We determine the strain along [0001] under uniaxial stress at which the volume per atom of Si3Ge3N8 (R3) reaches 10.464 Å³, within 0.005 Å³, using PET-OMAD-S calculations in UPET. Calculations are available only at -0.5, 0, +0.5 and +1 %.

A first run at 0 % returns 10.436 Å³.
The value so far is too low. Since stretching a crystal usually gives it more volume, the next run used +0.5 %, which gave 10.464 Å³.
The result meets the target of 10.464 Å³ within the tolerance, ending the search after two runs.